Which of 10 crystals of three elements has an entropy at 298 K of 40 J/(K·mol of atoms), to within 1 J/(K·mol of atoms)? The entropy at 298 K is calculated for one candidate at a time, with PBEsol in VASP 6.6.1. Earlier calculations have already provided the volume per atom for all the candidates, which are listed here.

```
candidate     structure  volume per atom (Å³)
SrAg2Ge2         I4/mmm                 20.85
Ba2RuH6           Fm-3m                 13.84
YInCu2          Heusler                 17.48
NbAlFe2         Heusler                 12.50
CoPdO2             R-3m                 10.07
AlCuRu     half-Heusler                 14.71
Ti4BeRu3          Im-3m                 13.84
K5Na3S4           P-43m                 29.46
Ca4Te3Se          Pm-3m                 29.88
Mg2TeSe              Cm                 29.57
```

Previous work on crystals of three elements shows that a larger volume per atom mostly comes with a higher entropy at 298 K, which gives us a sensible order in which to try the candidates. Our first candidate, Ba2RuH6, gives 17 J/(K·mol of atoms). The result is below the target, so we move to a crystal with a larger volume per atom. We choose Ca4Te3Se (29.88 Å³), which gives 40 J/(K·mol of atoms). That is within the tolerance, so the search ends here after two runs.